# Screening films that contain phosphorus for a target ionisation energy

The question was which of 10 films that contain phosphorus had an ionisation energy of 5.8 eV, within 0.1 eV. The ionisation energy was calculated for one candidate at a time with SCAN in VASP. The calculations used structures previously relaxed with r2SCAN.

Below, each candidate is listed with its band gap, taken from earlier calculations.

| candidate | crystal structure | film | band gap (eV) |
|---|---|---|---|
| AlP(110) | zinc blende | 17.4 Å | 1.516 |
| AlIn2As2P(010) | Imm2 | 12.5 Å | 1.344 |
| Al5AsP4(100) | Imm2 | 7.8 Å | 1.733 |
| Ba2PCl(11-20) | R-3m | 9.2 Å | 1.494 |
| Al4GaAsP4(11-20) | R3m | 7.8 Å | 1.635 |
| Al6SbAs3P2(010) | Cm | 18.2 Å | 1.612 |
| BiPO4(001) | Cmcm | 14.4 Å | 4.175 |
| B3AsP2(11-20) | P3m1 | 9.8 Å | 0.695 |
| B6P(0001) | R-3m | 7.9 Å | 1.510 |
| Al2BAsP2(100) | Imm2 | 5.5 Å | 0.405 |

The search was guided by a trend seen earlier for films that contain phosphorus: where the band gap was larger, the ionisation energy was mostly higher as well. First, AlP(110) was taken, giving an ionisation energy of 6.0 eV. Since the value exceeded the target, the next candidate was AlIn2As2P(010), with a smaller band gap of 1.344 eV. Its result was 5.2 eV. Too low. The search moved to a larger band gap and chose B6P(0001), at 1.510 eV, which gave 5.7 eV. This crystal matched the target of 5.8 eV, and the search was ended after three runs.